Our task is to find the strain along [010] under uniaxial stress for which the volume per atom of Cd3Br2Cl2F2 (Fmmm) comes to 30.124 Å³, allowing a deviation of 0.020 Å³. The calculations are done with revPBE+D3 in SIESTA 5.4.2. The available settings are -1, 0, +1 and +2 %. Any answer therefore has to be one of these values.

At 0 %, the starting point, the calculation yields 29.832 Å³.

The result so far is too low. Since stretching a crystal usually gives it more volume, the next setting should lie on the side that corrects this, so we ran +1 %, which gave 29.982 Å³.

Drawing a straight line through the last two results, we expect the target near +1.9 %. We take the closest setting we can, +2 %, and get 30.137 Å³.

The value is within the tolerance, which completes the search after three runs.